The strain along [0001] under uniaxial stress is sought at which CoNiSi4 (R-3m) has a volume per atom of 12.964 Å³, with a tolerance of 0.008 Å³. Calculations with PBE in the unnamed plane-wave code decide the question. Runs can be performed at -2.4, -1.6, -0.8 and 0 %, and at no other setting.

The search begins at 0 %, where the value obtained is 13.018 Å³. The setting −1.6 % is chosen next, since the value so far is too high and stretching a crystal usually gives it more volume. The calculation at −1.6 % gives 12.908 Å³.

The linear estimate based on the last two runs is −0.79 %. At −0.8 %, the nearest setting available, the result is 12.962 Å³. The tolerance is met, and no further runs are needed. The search took three runs.

The table gives every run in order of execution.

```
strain (%),volume per atom (Å³)
0,13.018
-1.6,12.908
-0.8,12.962
```